### Looking through crystals with the zinc-blende structure for a given Grüneisen parameter

Which of 11 crystals with the zinc-blende structure has a Grüneisen parameter of 0.74, within 0.02? To find out, the Grüneisen parameter is calculated with PBEsol in VASP 6.6.1 for one candidate at a time. Earlier calculations provide the Debye temperature of every candidate. These values are collected in the following table.

```
candidate  elastic Debye temperature (K)
MgTe                                 183
BeSe                                 452
GaN                                  615
BSb                                  469
BeS                                  714
BaO                                  160
MgO                                  593
GaAs                                 333
SnC                                  470
MgSe                                 242
GeSn                                 253
```

Among crystals with the zinc-blende structure, a higher Debye temperature mostly goes with a larger Grüneisen parameter, as earlier results show. This tells us which candidates to try first.

Starting with BSb, we obtain a Grüneisen parameter of 0.84. Too high. Following the rule of thumb, we move to a lower Debye temperature and calculate GaAs (333 K), which gives 0.75. The value for GaAs, 0.75, meets the target of 0.74. In total, two runs were needed.